## Screening crystals of three elements by Debye temperature

Among 15 crystals of three elements, I search for a Debye temperature of 293 K within 20 K, using LDA in CP2K for one candidate after another. Earlier calculations provide the mean nearest-neighbour distance for each candidate, as follows.

| candidate | structure | mean nearest-neighbour distance (Å) |
|---|---|---|
| AlIn2P3 | P3m1 | 2.4325 |
| GaInP2 | P3m1 | 2.4040 |
| ZrMoN2 | P-6m2 | 2.1703 |
| Cd2AsP3 | C2 | 2.3383 |
| Ga2AsP | P-4m2 | 2.3723 |
| Sn2TeS | R-3m | 2.9348 |
| Ge3SnTe4 | C2/m | 2.9478 |
| MgSiP2 | I-42d | 2.3081 |
| Sc3AlN4 | P-43m | 1.9796 |
| Si3Ge3N8 | R3 | 1.7503 |
| GeSnS2 | Pm | 2.4619 |
| YInO3 | R3c | 2.1392 |
| Ca3AsI3 | Pm-3m | 3.0390 |
| GaB3P4 | P-43m | 2.0291 |
| Al3P2N | I-4m2 | 2.1468 |

I chose candidates with this in mind: among crystals of three elements, earlier results show that the Debye temperature is mostly lower where the mean nearest-neighbour distance is larger.

For ZrMoN2, the first candidate, I get 624 K.

The result is too high. I move to a larger mean nearest-neighbour distance and try Sn2TeS (2.9348 Å), which gives 260 K.

To bring the value up, I pick GeSnS2, with a smaller mean nearest-neighbour distance (2.4619 Å), and get 282 K.

So this crystal is the one I was looking for, found after three runs.